## The biaxial strain in the (001) plane at which Ni2PtRuGe4 (Pm) reaches a given mean nearest-neighbour distance

We look for the biaxial strain in the (001) plane that brings the mean nearest-neighbour distance of Ni2PtRuGe4 (Pm) to 2.413 Å. A deviation of 0.001 Å is allowed. The method is PBEsol, in the unnamed code. We can run the calculation at -1.2, 0, +1.2 and +2.4 % only.

The calculation at 0 % comes first. It gives 2.406 Å. The result is too low. Recall that stretching a crystal usually moves its atoms apart. We therefore try +1.2 % and get 2.411 Å. This moved toward the target, but not far enough. The next run is at +2.4 %. It gives 2.416 Å. The target 2.413 Å lies between the results for +1.2 % and +2.4 %. Neither result is within the tolerance. The closest is +1.2 %, with 2.411 Å. A straight line between the two results reaches the target at about +1.7 %.